Among 12 crystals that contain iron, which one has a Debye temperature of 391.29 K, to within 6.00 K? Candidates are calculated one after the other with PBE in VASP. The table below lists the previously calculated volume per atom for each of the candidates.

| candidate | structure | volume per atom (Å³) |
|---|---|---|
| NbAlFe2 | Heusler | 12.894 |
| FeNi3 | Cu3Au type | 11.115 |
| MgFeCo2 | Heusler | 12.261 |
| FeCoNi2 | Pmm2 | 11.105 |
| YFeO3 | cubic perovskite | 10.766 |
| FeRh | CsCl type | 13.584 |
| FeCoF4 | Cmmm | 12.203 |
| FeRu2Pb | Heusler | 15.724 |
| Li4FeF7 | F-43m | 12.335 |
| InFeO3 | cubic perovskite | 10.950 |
| FeRu | CsCl type | 12.893 |
| Fe3Pd2Pt | P4/mmm | 13.891 |

Among crystals that contain iron, a larger volume per atom has mostly been found together with a lower Debye temperature in earlier results, and the search is directed accordingly.

For Fe3Pd2Pt, the first crystal considered, the calculation gives 370.85 K. The value lies below the target. The search therefore moves to FeRh, whose volume per atom of 13.584 Å³ is smaller, and obtains 394.73 K. This crystal is therefore the one sought, and the search ends after two runs.